Worked example: searching crystals that contain bismuth for a given minimum direct gap

Suppose a minimum direct gap of 2.21 eV is required, within 0.08 eV. Which of 9 crystals that contain bismuth provides it? We calculate candidates one at a time, using VASP with PBE. Earlier calculations give the following values of volume per atom for the candidates.

```
candidate   structure  volume per atom (Å³)
AlBiO4         P3_221                 16.70
Ba2NbBiO6        Amm2                 17.58
CuBiS2          I-42d                 24.82
CuBiSeO        P4/nmm                 17.79
Ba3BiP          P-6m2                 50.49
NaTi2BiO6        P4mm                 13.33
Nb4AgBiO12        P-1                 17.95
LaSc2BiO6       P-3m1                 15.14
AlBiO3            R-3                 16.02
```

Here we rely on earlier results for crystals that contain bismuth, in which a larger volume per atom mostly goes together with a smaller minimum direct gap. The first candidate is Ba2NbBiO6, whose minimum direct gap comes out as 0.98 eV. Too low, then. Next is NaTi2BiO6, whose volume per atom of 13.33 Å³ is smaller, and it yields 2.42 eV. Next, a linear estimate gives a volume per atom of about 13.95 Å³, and LaSc2BiO6, with 15.14 Å³, is the closest candidate left. It gives 2.17 eV. This is the crystal we were looking for, so the search ends.